The question is which of 8 crystals of space group P-3m1 that contain germanium has a density of states near the Fermi level of 0.548 states/eV per atom, within 0.020 states/eV per atom. I calculated the density of states near the Fermi level for one candidate at a time, with PBE in CP2K 2026.2.

From earlier calculations we have the volume per atom for each candidate:

\begin{tabular}{lr}
\hline
candidate & volume per atom (Å³) \\
\hline
LaAl2Ge2 & 23.04 \\
Ru2Ge3 & 16.26 \\
YAl2Ge2 & 21.17 \\
Pt2Ge3 & 18.59 \\
SrAl2Ge2 & 23.85 \\
Ni2Ge3 & 15.51 \\
CaAl2Ge2 & 22.06 \\
GeSn & 30.38 \\
\hline
\end{tabular}

For crystals of space group P-3m1 that contain germanium, earlier results link the two properties in opposite directions. Those with a larger volume per atom mostly have a lower density of states near the Fermi level. I picked candidates on that basis. The first candidate is SrAl2Ge2. Its density of states near the Fermi level comes out as 0.116 states/eV per atom. The value is too low. Next came Ru2Ge3, with a smaller volume per atom of 16.26 Å³. That gives 0.529 states/eV per atom. That matches the target of 0.548 states/eV per atom. The search ends with this crystal, after two runs.